The aim is to find the strain along [001] under uniaxial stress that brings the density of Mo (bcc) to 10.45 g/cm³, within 0.01 g/cm³. Each run is an AM05 calculation in SIESTA. For reference, the available settings are -2.4, -1.2, 0, +1.2 and +2.4 %, and no others.

Starting at 0 %, the calculation gives 10.38 g/cm³.

The value so far is too low. Since stretching a crystal usually lowers its density, the next run moves to -2.4 %, which gives 10.51 g/cm³.

A linear estimate from the last two runs puts the target near -1.3 %. The closest setting that can be used is -1.2 %, and it gives 10.45 g/cm³.

This meets the target: at -1.2 %, the value is 10.45 g/cm³, after three runs in all.